This search looks for the thickness of a film with (11-20) faces at which CuBi (NiAs type) has a mean nearest-neighbour distance of 2.6706 Å, within 0.0001 Å. Each run uses MACE-MPA-0 in MACE. Runs are available only at 4.4, 6.6, 8.8 and 11.1 Å.

Run one is at 8.8 Å and gives 2.6709 Å. The value is above the target. The direction is not yet known. A second run at 4.4 Å gives 2.6245 Å. The results at 4.4 Å and 8.8 Å bracket the target. So 6.6 Å, which lies between them, is next. It gives 2.6706 Å. This is within the tolerance of the target, so the search stops.